Which of the films that contain oxygen has the minimum direct gap I was after

I wanted to find, among 14 films that contain oxygen, one with a minimum direct gap of 3.7 eV give or take 0.1 eV. Each candidate was calculated in turn with r2SCAN in the unnamed plane-wave code.

Here is the mean nearest-neighbour distance for each candidate, taken from earlier calculations:

\begin{tabular}{lrrr}
\hline
candidate & crystal structure & film & mean nearest-neighbour distance (Å) \\
\hline
Ca2SnO4(100) & Pbam & 14.3 Å & 2.131 \\
Al2O3(001) & C2/m & 22.0 Å & 1.772 \\
WPbO4(001) & I4\_1/a & 11.9 Å & 1.908 \\
Ti3Pb2O8(110) & C2/m & 10.6 Å & 1.938 \\
ScInCdO4(11-20) & R3m & 6.8 Å & 2.073 \\
MgGeO3(0001) & R-3 & 9.3 Å & 1.889 \\
SiO2(101) & P4\_12\_12 & 8.2 Å & 1.623 \\
In2O3(0001) & R-3c & 9.8 Å & 2.077 \\
Ge2SnO6(001) & C2/c & 10.6 Å & 1.791 \\
AlAgO2(10-10) & P6\_3/mmc & 12.5 Å & 1.940 \\
MgHfIn2O6(11-20) & P-3m1 & 3.5 Å & 2.027 \\
K2Ge2Pb2O7(10-10) & P-3 & 15.0 Å & 1.962 \\
Cs2O(11-20) & R-3m & 4.1 Å & 2.641 \\
Sr2ZrSnO6(100) & P4/mbm & 5.8 Å & 2.084 \\
\hline
\end{tabular}

Among films that contain oxygen, a larger mean nearest-neighbour distance has mostly gone with a smaller minimum direct gap in earlier results. I relied on that when picking candidates.

The first candidate is Ge2SnO6(001), and its minimum direct gap comes out as 1.9 eV.

To bring the value up, SiO2(101) is chosen for its smaller mean nearest-neighbour distance (1.623 Å). Result: 6.2 eV.

Fitting a straight line to the last two results, the target should be at a mean nearest-neighbour distance of roughly 1.721 Å. The closest remaining candidate is Al2O3(001) (1.772 Å), which gives 3.7 eV.

So this crystal is the answer, after three runs.